In this example we search 13 crystals of three elements for one with a shear modulus of 19.4 GPa, within 1.0 GPa. Each candidate's shear modulus is calculated in turn with vdW-DF-cx in SIESTA.

Earlier calculations provide the following values of the volume per atom for the candidates.

```
candidate          volume per atom (Å³)
Cs3BrCl2 (Immm)                   43.65
In2SbP (P-4m2)                    30.65
InWO4 (Cmmm)                      12.31
AgGaS2 (P-4m2)                    21.54
Na3LiH4 (Pm-3m)                   13.15
Pb2SeS (R-3m)                     27.93
AlGa2As3 (I-4m2)                  23.63
LaYCl6 (P-6)                      24.59
LiIn2Ir (Heusler)                 17.24
GaAgTe2 (P-4m2)                   30.67
Zn2AgAu (Heusler)                 15.35
Li2SnPb (P4/mmm)                  21.42
Na4BrF3 (Pm-3m)                   17.77
```

For crystals of three elements, earlier results suggest that the shear modulus is mostly lower where the volume per atom is larger. This is our guide in choosing the next candidate. We start with Li2SnPb, whose shear modulus comes out as 14.5 GPa. That is too low, so we pick a crystal with a smaller volume per atom: Na4BrF3, whose volume per atom is 17.77 Å³. It gives 19.8 GPa. That is close enough to the target of 19.4 GPa, so the search ends with this crystal.